Goal: find the pressure at which the volume per atom of PtSe2 (CdI2 type) reaches 20.4 Å³, within 0.1 Å³. Calculations with vdW-DF-cx in SIESTA. The available settings are 0, 1, 2 and 3 GPa, and no others can be run.

The first calculation, at 0 GPa, returns 20.8 Å³.

Current result: too high. Because pressure lowers the volume per atom, 1 GPa is the setting to try next. The run gives 20.4 Å³.

Close enough to the target of 20.4 Å³. Search finished.